Finding the biaxial strain in the (001) plane that gives Sr2ZrHfO6 (P2_1/c) the wanted mean nearest-neighbour distance

Task: find the biaxial strain in the (001) plane at which the mean nearest-neighbour distance of Sr2ZrHfO6 (P2_1/c) reaches 2.2086 Å, within 0.0008 Å. We answer this with MACE-MPA-0 calculations in MACE. Pick the setting from this list: 0, +0.8, +1.6 and +2.4 %. Other values cannot be run.

The search starts at 0 %, with a result of 2.1918 Å. The value so far is too low. Since stretching a crystal usually moves its atoms apart, we move to +0.8 %. It gives 2.1995 Å. A straight line through the last two points crosses the target near +1.75 %. The closest setting we can run is +1.6 %. It gives 2.2039 Å. From the last two runs, a straight line points to about +2.45 %. We use +2.4 %, the nearest available setting. The result is 2.2084 Å. The result is within the tolerance. The search is done.